Screening crystals of the Cu3Au type that contain palladium for a target lattice parameter a

Which of 12 crystals of the Cu3Au type that contain palladium has a lattice parameter a of 3.889 Å, within 0.010 Å? We calculate the lattice parameter a one candidate at a time with r2SCAN+rVV10 in VASP. Already known for all candidates is the mean atomic mass, shown below.

| candidate | mean atomic mass (u) |
|---|---|
| MgPd3 | 85.89 |
| MnPd3 | 93.55 |
| Pd3Rh | 105.54 |
| TiPd3 | 91.78 |
| PdRh3 | 103.79 |
| YPd3 | 102.04 |
| InPd3 | 108.52 |
| HgPd3 | 129.96 |
| Cd3Pd | 110.91 |
| Ag3Pd | 107.51 |
| LuPd3 | 123.56 |
| Cu3Pd | 74.26 |

Guided by earlier results, in which crystals of the Cu3Au type that contain palladium with a higher mean atomic mass mostly show a larger lattice parameter a, the search proceeds accordingly. We start with InPd3, whose lattice parameter a comes out as 3.990 Å. Since the value lies above the target, we turn to MnPd3, whose mean atomic mass is lower at 93.55 u. It gives 3.889 Å. This crystal is the one sought, and the search ends.